### Choice of biaxial strain in the (11-20) plane for a target mean nearest-neighbour distance of InN (wurtzite)

Runs with SevenNet-l3i5+D3(BJ) in SevenNet 0.13.0 determine at which biaxial strain in the (11-20) plane the mean nearest-neighbour distance of InN (wurtzite) comes to 2.1755 Å, within 0.0007 Å. Results can be obtained for -1, -0.5, 0, +0.5 and +1 %, but not for intermediate or other settings.

At -0.5 %, the first run yields 2.1661 Å. Because stretching a crystal usually moves its atoms apart, a value that is too low points to the next setting, 0 %. It gives 2.1704 Å. Fitting a straight line to the last two runs puts the target near +0.59 %. At +0.5 %, the nearest available setting, the result is 2.1729 Å. A linear estimate from the last two runs gives about +1.02 %. The closest setting available is +1 %, which yields 2.1755 Å. This satisfies the target within tolerance, and the search ends.